## Search over biaxial strain in the (100) plane for a specified density of BiSbS3 (C2)

This entry records a search for the biaxial strain in the (100) plane at which BiSbS3 (C2) has a density of 4.850 g/cm³, to within 0.020 g/cm³. All runs use PBE in VASP 6.6.1. The accessible settings are limited to 0, +1.2, +2.4 and +3.6 %, and the answer is therefore confined to these values.

Starting at 0 %, the calculation yielded 4.890 g/cm³. Given that stretching a crystal usually lowers its density, a value that is too high indicates on which side the next setting should lie. Accordingly, +2.4 % was chosen and gave 4.734 g/cm³.

Since the results at 0 % and +2.4 % bracket the target, +1.2 % was chosen next. The result was 4.813 g/cm³. No available setting gives a result within the tolerance. The two settings on either side of the target of 4.850 g/cm³ are 0 % and +1.2 %, and the closer of them is +1.2 %, which gave 4.813 g/cm³. Linear interpolation between their results indicates a setting of about +0.6 %.